Tuning the effective hole mass of Ga3InAs4 (Amm2) through the share of Ga replaced by Al

Calculations with r2SCAN in VASP are used to find the share of Ga replaced by Al at which the effective hole mass of Ga3InAs4 (Amm2) comes to 0.09 mₑ, within 0.01 mₑ. The available runs cover 0, 16.7, 50, 83.3 and 100 % and nothing in between.

Starting from 100 %, the calculation gives 0.23 mₑ. The search began at one boundary of the settings, where the value proved too high. Moving to the only side left, it tries 83.3 % and finds 0.21 mₑ. That step went the right way but not far enough, so the next run goes further, to 50 %. It gives 0.17 mₑ. The direction was right, but the step was too short. A run at 0 %, further along, yields 0.08 mₑ. This result falls inside the tolerance, and the search stops here.